At which biaxial strain in the (001) plane does the volume per atom of BaBiO3 (C2/m) come to 16.39 Å³? We accept results within 0.01 Å³. The calculations use PBEsol in VASP 6.6.1. Only the following settings are possible for the runs: 0, +0.5, +1 and +1.5 %.

The first run is at +0.5 %. It gives 16.47 Å³.

It is known that stretching a crystal usually gives it more volume. The current value is too high, so the next setting was 0 %. This run gave 16.38 Å³.

This result is within the tolerance. The search took two runs in total.